The question is which pressure brings the lattice parameter a of Zn4CdTe5 (I-4m2) to 4.36 Å, within 0.01 Å. Each run uses PET-OMat-S in UPET 0.3.1. Runs can be made at 0, 2, 4 and 6 GPa and at no other settings.

A first calculation at 0 GPa yields 4.43 Å. It is known that pressure usually shortens the lattice parameters. With the current value too high, the next setting is 4 GPa, giving 4.31 Å. A linear estimate from the last two runs puts the target near 2.3 GPa. The closest setting, 2 GPa, yields 4.36 Å. That meets the target of 4.36 Å within tolerance. The search stops here, after three runs.